**Screening of crystals that contain tin for a target effective hole mass**

Among 12 crystals that contain tin, the aim was to find one with an effective hole mass of 0.29 mₑ, within 0.07 mₑ. Each candidate was calculated separately with PBE in GPAW. For each candidate, the band gap was known from earlier calculations. The values were as follows.

| candidate | structure | band gap (eV) |
|---|---|---|
| HfSi2SnO8 | Cm | 2.813 |
| Cs2SnPbI6 | P4/mmm | 0.841 |
| Cs2SnPbI3Cl3 | Pmmm | 1.020 |
| ZrHfSn2O8 | Cmm2 | 2.521 |
| Zn5SnSe3S3 | P3m1 | 0.545 |
| Si5Ge6Sn | Cm | 0.298 |
| Ge6SnTe6Se | Cm | 0.445 |
| Si5Ge6Sn | P-4m2 | 0.317 |
| Si7Ge8Sn | Cm | 0.387 |
| GeSnN2 | P2_1/c | 1.165 |
| LiAlSn2P4 | I-4 | 1.125 |
| CsRb2Sn3I9 | P-3m1 | 0.420 |

Earlier results showed a trend for crystals that contain tin: those with a larger band gap mostly had a larger effective hole mass. This guided which candidate was tried.

1. For the first candidate, ZrHfSn2O8, the effective hole mass was 1.80 mₑ.
2. The value was too high. The next candidate therefore had a smaller band gap: GeSnN2, with 1.165 eV, which gave 0.69 mₑ.
3. The last two results, joined by a straight line, pointed to a band gap of about 0.676 eV. The next candidate was therefore Zn5SnSe3S3, with 0.545 eV, and it gave 0.49 mₑ.
4. Because the result was too high, the search turned to a smaller band gap. Si7Ge8Sn, with a band gap of 0.387 eV, gave 0.12 mₑ.
5. From a straight line through the last two results, the target corresponded to a band gap of about 0.460 eV. Among the candidates left, Ge6SnTe6Se was nearest at 0.445 eV. Its result was 0.25 mₑ.

The result for Ge6SnTe6Se was 0.25 mₑ, which met the target of 0.29 mₑ. The search took five runs.